Search for the thickness of a hydrogen-capped film with (100) faces that gives SiGe (Pmma) the wanted ionisation energy

The aim is to find the thickness of a hydrogen-capped film with (100) faces at which SiGe (Pmma) has an ionisation energy of 4.972 eV (within 0.030 eV), using HSE06@PBE calculations carried out with GPAW. Prior to computing the properties, each structure was relaxed with PBE. Runs are restricted to 4, 7.9, 11.9 and 15.8 Å.

A value of 5.434 eV is obtained in the first run, at 4 Å. At the outermost setting the value already exceeded the target, which leaves settings on one side only. Of these, 7.9 Å is run next, with a result of 4.960 eV. With this value inside the tolerance, the search is complete.